The task here is to find the biaxial strain in the (001) plane at which the minimum direct gap of GeSnO4 (Cmmm) comes to 2.64 eV, within 0.02 eV. We answer it by calculation with HSE06@PBE in GPAW 26.7.0. The structures used here are not relaxed with the present method but had been relaxed earlier with PBEsol. Only a discrete set of settings can be examined here, namely -0.75, 0, +0.75 and +1.5 %.

The first run, at 0 %, gives 2.76 eV. The value is too high. Since one run alone does not show which way to go, we make a second at -0.75 %, which gives 2.85 eV.

A straight line through the last two points meets the target at about +1.00 %. The nearest available setting, +0.75 %, yields 2.67 eV. The last step went the right way but not far enough, so the next run is made further on, at +1.5 %. It gives 2.59 eV. Here the search finds no suitable setting. The target of 2.64 eV falls between the results for +0.75 % and +1.5 %, yet both miss it by more than the tolerance. The best available choice is +0.75 %, with 2.67 eV. Linear interpolation between the two results suggests the target would be met at about +1.03 %.